Which shear strain between [110] and [001] gives PtSnS (P2_13) a mean nearest-neighbour distance of 2.4901 Å within 0.0005 Å? Calculations with CHGNet 0.3.0 in the chgnet package answer this. Runs are restricted to 0, +1.12, +2.25 and +3.38 %, with no intermediate settings possible.

Starting from 0 % gives 2.5343 Å. Since the first run, at the extreme setting, came out too high, the search can only move in one direction. +1.12 % comes next and gives 2.5270 Å. The change was in the right direction but too small, so the next run is at +2.25 %. It gives 2.4912 Å. The direction is right, so the search continues further, to +3.38 %, and obtains 2.4900 Å. With the result this close to 2.4901 Å, within the tolerance, no further runs are needed. The search took four runs.